Which of 12 crystals that contain cobalt has a mean nearest-neighbour distance of 2.46 Å, within 0.03 Å? The mean nearest-neighbour distance is calculated with HSE06 in the unnamed plane-wave code for one candidate at a time.

The table lists the mean atomic mass of each candidate, known beforehand.

```
candidate       structure  mean atomic mass (u)
CoSi2            fluorite                    38
Co4BC                Fdd2                    43
CoW                  Pmma                   121
GaCo            CsCl type                    64
Al6Co2RhRu3          Cmmm                    57
FeCo2Ge           Heusler                    62
Co2B         antifluorite                    43
CoPtO2               R-3m                    72
Ta2Co              I4/mcm                   140
CoSnPb               Ima2                   128
CoPd8              I4/mmm                   101
CoPd3Si8            Pm-3m                    50
```

The choice relies on earlier results for crystals that contain cobalt: where the mean atomic mass is higher, the mean nearest-neighbour distance is mostly larger.

Starting with Co4BC, the calculation gives 1.88 Å. The value is too low. CoSnPb, with a higher mean atomic mass of 128 u, comes next and gives 2.72 Å. A straight line through the last two results puts the target at a mean atomic mass of about 102 u. Nearest among those left: CoPd8 (101 u), giving 2.72 Å. A candidate with a lower mean atomic mass should bring the value down. The next one is GaCo, whose mean atomic mass is 64 u, and it gives 2.46 Å. This is the crystal that was sought. The search ends.